For MnAl2Ni (P4/mmm), the thickness of a film with (110) faces giving a maximum atomic spin moment of 2.999 μB within 0.009 μB is sought through PBEsol calculations in VASP. Crystal structures were relaxed beforehand with PBE. We considered exclusively the values 4, 5.9, 7.9 and 9.9 Å.

At 4 Å, the initial calculation yields 3.126 μB. Here the first setting, taken from one end of the range, gave too high a result. Consequently, the search moves to 5.9 Å, which gives 3.107 μB. Still short of the target after a step in the right direction, the search continues at 9.9 Å, yielding 2.941 μB. The results at 5.9 Å and 9.9 Å bracket the target. At 7.9 Å, between them, the value is 2.995 μB. Agreement with the target of 2.999 μB is within the tolerance, which concludes the search after four runs.